This search looks for the strain along [001] under uniaxial stress that brings the uniaxial stress of YRu2P2 (I4/mmm) to 2.1 GPa, to within 0.5 GPa, using PBEsol in VASP 6.6.1. Runs are available at -2, -1, +1 and +2 % and at no other settings.

To begin with, a run at +2 % gives 4.1 GPa.

So far the result is too high. Physics offers a guide here: more stretching needs more tensile stress. Following that hint, the next run uses +1 % and yields 2.2 GPa.

With that, the target of 2.1 GPa is met within the tolerance, and two runs turned out to be enough.